# Finding the pressure that sets the minimum direct gap of AgInTe2 (I-42d)

At which pressure does the minimum direct gap of AgInTe2 (I-42d) reach 0.60 eV, within 0.01 eV? Calculations with r2SCAN in the unnamed code answer this. Only the values 0, 0.5, 1, 1.5 and 2 GPa can be sampled in the calculations.

The starting point is 1.5 GPa. It gives 0.63 eV. The value is too high. A second run, at 2 GPa, is needed to see which way to go. It gives 0.65 eV.

The step was in the wrong direction. Going the other way, to 1 GPa, gives 0.60 eV. The value is within the tolerance. No further runs are needed. The search took three runs.